Finding the biaxial strain in the (0001) plane that gives YFe3 (R-3m) a chosen in-plane stress

In this part I wanted to find out at which biaxial strain in the (0001) plane the in-plane stress of YFe3 (R-3m) reaches -1.5 GPa, within 0.3 GPa. To answer this I ran calculations with MACE-MPA-0 in MACE. I could only run the calculations at -1.6, -0.8, +0.8 and +1.6 %.

At +1.6 %, where I began, the value came out as 2.8 GPa. The value so far was too high. Since more stretching needs more tensile stress, I moved to +0.8 %, which gave 1.4 GPa. I drew a straight line through my last two results, which crosses the target near -0.86 %. The nearest setting available was -0.8 %, giving -1.4 GPa. So the answer is -0.8 %, where the value is -1.4 GPa. This took three runs.